Tuning the volume per atom of HfTiN2 (Pmmn) by biaxial strain in the (001) plane

Using PET-OMat-S in UPET, we looked for the biaxial strain in the (001) plane at which the volume per atom of HfTiN2 (Pmmn) comes to 10.966 Å³, allowing a deviation of 0.030 Å³. Calculations are available only at -1.5, 0, +1.5 and +3 %, so the answer is limited to these settings.

The first run, at 0 %, gives 10.759 Å³. It is known that stretching a crystal usually gives it more volume. As the value so far is too low, the search turned to +1.5 %, where the result was 10.970 Å³. The result falls within the tolerance, so no further runs are needed. In total the search took two runs. By interpolation between the runs, 10.966 Å³ itself corresponds to about +1.47 %.